The aim of this search is to find which of 12 crystals that contain boron has a minimum direct gap of 1.18 eV, within 0.20 eV. The minimum direct gap is calculated for one candidate at a time with HSE06 in VASP 6.6.1. Structural relaxation had been carried out in advance with rev-vdW-DF2, and the resulting geometries were used as given. The known values of mean atomic mass for the candidates are collected in the table below.

\begin{tabular}{lrr}
\hline
candidate & structure & mean atomic mass (u) \\
\hline
BAs & P3m1 & 42.9 \\
AlB5N6 & Amm2 & 13.8 \\
BN & R3m & 12.4 \\
BN & Fmm2 & 12.4 \\
AlBN2 & P3m1 & 16.5 \\
InBN2 & P3m1 & 38.4 \\
AlBN2 & Pmma & 16.5 \\
BSb & P-6m2 & 66.3 \\
InBN2 & P-6m2 & 38.4 \\
Al3B3PN5 & P3m1 & 17.9 \\
B2SbN3 & P6\_3/mcm & 30.9 \\
Al3InB2N6 & P3m1 & 25.1 \\
\hline
\end{tabular}

The choice among the candidates draws on earlier results for crystals that contain boron, in which those with a higher mean atomic mass mostly have a smaller minimum direct gap.

The search started from AlBN2 (P3m1), for which the calculated minimum direct gap is 3.99 eV.

Since the value exceeds the target, the next candidate was chosen with a higher mean atomic mass. This is InBN2 (P3m1), at 38.4 u, and the result was 0.87 eV.

The last result is too low, so a crystal with a lower mean atomic mass was taken next: B2SbN3, with a mean atomic mass of 30.9 u. It gave 1.37 eV.

As this agrees with the target of 1.18 eV, the crystal in question is the one sought, found after three runs.